Which of 10 crystals that contain lutetium has a transverse speed of sound of 3.838 km/s, within 0.080 km/s? The transverse speed of sound is calculated with MACE-MPA-0 in MACE, one candidate at a time. Earlier calculations give the volume per atom of each candidate, listed in the table below.

```
candidate,structure,volume per atom (Å³)
Ce2LuYO6,Pm,14.410
LuTaO4,Pc,12.320
Na2LaLuS4,C2/m,24.003
Ba2LuNbO6,Fm-3m,15.102
LuIn3,Cu3Au type,24.299
LuY2N3,P-3m1,14.380
LuTaSi2O8,I-4m2,11.073
Lu3MgO,Pm-3m,21.496
LaLuBiP,R3m,28.359
LuGaO3,R3c,11.581
```

The choice is guided by earlier results for crystals that contain lutetium, where a lower transverse speed of sound is mostly found together with a larger volume per atom.

The search begins with LaLuBiP, whose transverse speed of sound is 2.079 km/s. That is too low, so the next candidate should have a smaller volume per atom: Ba2LuNbO6, with 15.102 Å³. It gives 3.402 km/s. Too low. A smaller volume per atom is needed, so LuGaO3 (11.581 Å³) is next, giving 2.820 km/s. Against the rule of thumb, LuGaO3 takes the result further from the target. Clearly volume per atom is not the only factor, and the search continues. With the value below the target, LuTaSi2O8 is chosen for its smaller volume per atom of 11.073 Å³. It yields 3.822 km/s. That is within the tolerance, so this crystal is the answer, found after four runs.